The aim is to find, among 11 crystals that contain aluminium, one with a formation energy of −1.8685 eV/atom, within 0.0600 eV/atom. Candidates are calculated one after the other with PET-MAD-S 1.6 in UPET. Earlier calculations give the volume per atom of each candidate:

| candidate | structure | volume per atom (Å³) |
|---|---|---|
| Al2Ga2Sb3As | P3m1 | 27.5 |
| NaAlGa | P4/nmm | 21.4 |
| YSc4AlN6 | C2/m | 11.4 |
| Al12Sb3As8P | Cm | 24.2 |
| Y3Sc2AlN6 | Cm | 12.6 |
| LiAlPF | P6_3mc | 13.4 |
| Al7Ga2As6P3 | Cm | 22.1 |
| AlGa3Sb3P | Cm | 26.7 |
| Al2In3Sb3As2 | R3m | 29.9 |
| AlIn4As4P | R3m | 26.7 |
| TiNbAlC | P-3m1 | 14.2 |

The choice of the next candidate follows a trend from earlier results for crystals that contain aluminium: where the volume per atom is larger, the formation energy is mostly higher as well.

First, TiNbAlC is calculated. Result: −0.7362 eV/atom. Since the value is above the target, the search moves to a smaller volume per atom. YSc4AlN6, at 11.4 Å³, yields −1.9502 eV/atom. A straight line through the two latest results gives a volume per atom of about 11.6 Å³. Y3Sc2AlN6 comes nearest with 12.6 Å³, and its result is −1.8517 eV/atom. The search ends with this crystal.